Which of 16 crystals that contain aluminium has a formation energy of -0.51 eV/atom, within 0.10 eV/atom? The formation energy is calculated with PBEsol in the unnamed code, one candidate at a time.

The volume per atom of each candidate is known from earlier calculations. The values are listed below.

| candidate | structure | volume per atom (Å³) |
|---|---|---|
| MnAlNiRh | Pmmm | 12.6 |
| AlNi2AgTe4 | I-42m | 25.7 |
| TiAl3 | P6_3/mmc | 15.5 |
| NaMg2AlTe4 | I-42m | 33.5 |
| GaAlAs2 | P3m1 | 22.7 |
| NbAl | P-3m1 | 17.0 |
| Al4SnO8 | C2/m | 10.6 |
| Al3Ag | P-3m1 | 16.3 |
| CeAl3 | Cu3Au type | 19.8 |
| Sr2TaAlO6 | Fm-3m | 11.7 |
| AlInAu2O4 | R-3m | 12.8 |
| AlGa2InP4 | R3m | 21.5 |
| Ti6ZnAlC2 | P4/mmm | 14.1 |
| AlAgTe2 | Pm | 26.9 |
| Al2B4AsP5 | Pmm2 | 14.5 |
| Al4Pt | Ccce | 17.4 |

Earlier results for crystals that contain aluminium show that those with a larger volume per atom mostly have a higher formation energy. This guides the choice of candidate.

First comes TiAl3. Its result is -0.33 eV/atom.

Since the result is too high, Ti6ZnAlC2 comes next. Its volume per atom of 14.1 Å³ is smaller. The calculation gives -0.60 eV/atom.

The crystal matches the target within the tolerance. The search ends.